**Picking a crystal by its density of states near the Fermi level from films that contain scandium**

I look among 13 films that contain scandium for one with a density of states near the Fermi level of 0.521 states/eV per atom, within 0.030 states/eV per atom. Each candidate is calculated separately with r2SCAN in the unnamed code. The table below lists the mean nearest-neighbour distance of each candidate, taken from earlier calculations.

| candidate | crystal structure | film | mean nearest-neighbour distance (Å) |
|---|---|---|---|
| ScTe(11-20) | NiAs type | 18.2 Å | 2.906 |
| Sc6As2S(110) | C2/m | 14.1 Å | 2.623 |
| ScNbSi2(010) | Pmc2_1 | 15.6 Å | 2.526 |
| ScNbB2(100) | Pmn2_1 | 6.3 Å | 2.045 |
| MgSc2N(10-10) | P6_3/mmc | 8.3 Å | 2.383 |
| Sc2CN(110) | P4/mmm | 4.6 Å | 2.203 |
| Sc3S2(11-20) | R-3m | 7.1 Å | 2.497 |
| ScZrHf2Si4(100) | – | 11 Å, Sc at the surface | 2.601 |
| Sc5NiAg4(110) | P4/mmm | 9.3 Å | 2.756 |
| Y2Sc2Si3(11-20) | P-6m2 | 7.1 Å | 2.662 |
| ScWO4(010) | Cmmm | 10.4 Å | 1.965 |
| ScGa3C3(11-20) | P-6m2 | 3.4 Å | 1.978 |
| MgSc(110) | CsCl type | 7.6 Å | 3.064 |

For films that contain scandium, a larger mean nearest-neighbour distance has mostly gone with a higher density of states near the Fermi level in earlier results, and this guides my choice. My first calculation is for Y2Sc2Si3(11-20), which gives 0.744 states/eV per atom. This is too high, so I take a crystal with a smaller mean nearest-neighbour distance next: MgSc2N(10-10), whose mean nearest-neighbour distance is 2.383 Å. It gives 0.901 states/eV per atom. This does not follow the rule of thumb: the result for MgSc2N(10-10) is further from the target. So mean nearest-neighbour distance is not everything, and the search goes on. Since the value is too high, I move to ScGa3C3(11-20), whose mean nearest-neighbour distance is smaller at 1.978 Å. The result is 0.453 states/eV per atom. From a linear estimate through the last two results, I expect the target near a mean nearest-neighbour distance of 2.039 Å. The closest remaining candidate is ScNbB2(100), at 2.045 Å. It yields 0.396 states/eV per atom. The rule of thumb fails for ScNbB2(100), whose result moved away from the target. Clearly mean nearest-neighbour distance does not decide everything. I continue. I need a higher value, so I go to a crystal with a larger mean nearest-neighbour distance. For Sc2CN(110), with 2.203 Å, I get 0.531 states/eV per atom. That fits 0.521 states/eV per atom within the tolerance, and the search ends after five runs.